Using the unnamed code with PBE, we search for the isotropic strain at which the pressure of Cu3Au (Cu3Au type) equals 14.0 GPa to within 1.0 GPa. Calculations can be run only at the settings -2.72, +0.71, +0.98 and +2.41 %.

We start with +0.98 % and obtain -3.8 GPa. We know that compressing the lattice raises the pressure. With the current value too low, this points to -2.72 % as the next setting, and the run there gives 14.6 GPa. This value is close enough to the target, so the search is finished.